Finding the biaxial strain in the (0001) plane that gives TiSnC2 (R-3m) a target volume per atom

We looked for the biaxial strain in the (0001) plane that brings the volume per atom of TiSnC2 (R-3m) to 11.495 Å³ (tolerance 0.030 Å³), calculating with PBE in SIESTA. We can carry out calculations at -3.6, -2.4, -1.2 and 0 %, and at no other settings.

The first run, at -1.2 %, gives 11.910 Å³.

The current value is too high. As stretching a crystal usually gives it more volume, -2.4 % is the sensible next step, and it gives 11.707 Å³.

From the last two runs, a linear estimate gives roughly -3.7 %. The run at -3.6 %, the closest available, yields 11.510 Å³.

That falls within the tolerance, which ends the search after three runs.